# Adjusting the strain along [0001] under uniaxial stress to reach a target volume per atom in Co2NiRuSi8 (R3m)

Using MACE-MPA-0 in MACE 0.3.16, I searched for the strain along [0001] under uniaxial stress at which the volume per atom of Co2NiRuSi8 (R3m) equals 13.577 Å³, within a tolerance of 0.006 Å³. Only the settings -3, -2, -1 and 0 % can be run, and no values in between.

At -2 %, the first calculation gave 13.539 Å³.

It is known that stretching a crystal usually gives it more volume. As the value was too low, the next run used -1 %, and the result was 13.576 Å³.

With this result the target is met within the tolerance, after two runs.